In this section, 10 crystals of three elements were searched for one with a maximum zone-centre phonon frequency without LO shift of 308 cm⁻¹ to within 20 cm⁻¹. The runs were made one after another with RPBE in the unnamed plane-wave code. Before the search, the mean atomic mass of every candidate was available. These values are listed in the table that follows.

```
candidate  structure  mean atomic mass (u)
Al2NiRu       P4/mmm                    53
TaBC2         P6_3mc                    54
NbBC2         P6_3mc                    32
Zn4SeS3         P3m1                    55
Li8Te3O        Pm-3m                    38
TiAlIr2       P4/mmm                   115
Cd4SeS3         P3m1                    78
GaAlP2          P3m1                    40
ZrTiH2          Pmmm                    35
VBC2          P6_3mc                    21
```

Among crystals of three elements, a higher mean atomic mass had mostly gone with a lower maximum zone-centre phonon frequency without LO shift in earlier results. The choice of candidates followed this trend.

The first crystal calculated was TaBC2. Its maximum zone-centre phonon frequency without LO shift came out at 849 cm⁻¹.

As the value was above the target, TiAlIr2 was calculated next, having a higher mean atomic mass, 115 u. It gave 309 cm⁻¹.

This crystal was therefore the one sought, and the search ended after two runs.